**Selecting from point defects in crystals that contain yttrium by their changes in volume per atom**

The target is a change in volume per atom of 3.13 %, with a tolerance of 0.20 %, and the candidates are 17 point defects in crystals that contain yttrium. Their change in volume per atom is calculated one by one with CHGNet 0.3.0 in the chgnet package.

Earlier calculations provide the distance to the site's neighbours of each candidate, and the table below summarises them.

```
candidate      crystal structure                                                              defect  mean distance to neighbours (Å)
YAlO3                        R32                                          Zn-doped, cell of 40 atoms                            2.204
YSc2In2N5                   Immm                                                               4% Si                            2.555
YF3                    ReO3 type                                          Mn-doped, cell of 32 atoms                            2.114
YCuO2                       R-3m                                                            14.3% Cd                            2.071
YScAl2O6                      R3                                          Hg-doped, cell of 40 atoms                            2.318
YSc2InN4                    P4mm                    25% Zr, −0.75% biaxial strain in the (001) plane                            2.273
YScN2                     P4/mmm                                           O-doped, cell of 32 atoms                            2.429
Y2Si2O7                   P2_1/m                                          Zr-doped, cell of 44 atoms                            2.259
LaYO3                      P-3m1                                          Ba-doped, cell of 30 atoms                            2.752
YNbO4                       P2/c                                          Ti-doped, cell of 24 atoms                            1.900
Y2Sc3N5                     Immm                                                               10% C                            2.398
YTaO4                       C2/c                                          Ca-doped, cell of 24 atoms                            2.452
Ba2YCu3O6                 P4/mmm                                                             8.33% C                            1.640
YN                     rock salt                                           O-doped, cell of 32 atoms                            2.496
YTiAl2O6                      R3                                                            12.5% Pb                            2.471
YAl2InN4                    P3m1  Si-doped, +3% biaxial strain in the (0001) plane, cell of 32 atoms                            1.846
Y3ScAl4In4N12               P3m1                                           O-doped, cell of 24 atoms                            2.415
```

Earlier results suggest a useful rule for point defects in crystals that contain yttrium: where the distance to the site's neighbours is larger, the change in volume per atom is mostly larger as well. The search followed this rule in choosing candidates.

The first calculation is made for O-doped YScN2 and gives 0.08 %.

As this is below the target, the next candidate is Ba-doped LaYO3, whose distance to the site's neighbours of 2.752 Å is larger. Its calculation yields 4.40 %.

A linear estimate from the two most recent results places the target near a distance to the site's neighbours of 2.657 Å. Among the crystals left, YSc2In2N5 with 4% Si, with 2.555 Å, is closest and yields 3.14 %.

This crystal is therefore the one that was sought, found after three runs.